Using GFN1-xTB in tblite, we look for the biaxial strain in the (001) plane at which Al2GaAs3 (I-4m2) reaches a strain normal to the plane of 2.253 %, allowing 0.200 % either way. The available settings are -2, -1, +1 and +2 %, and no others can be run.

Starting at -1 %, we get 1.186 %. Given that a crystal that is stretched in a plane usually gets thinner across it, and with the last value too low, the search moves on to -2 %. That run gives 2.316 %. With 2.316 % at -2 %, we are within range of 2.253 %. The search needed two runs.